We run VASP with PBEsol at several values of the strain along [100] under uniaxial stress until the band gap of AlGa2SbAs2 (Imm2) lies within 0.005 eV of 0.344 eV. The setup permits runs at -2.25, -1.5, -0.75 and 0 %. No intermediate or further settings enter the calculation.

We begin with a run at 0 %. It gives 0.393 eV.

The value from the first run is too high. That run used an extreme setting, so the search moves to the one side left open and tries −1.5 %. The result is 0.345 eV. The value falls within the tolerance. We stop the search.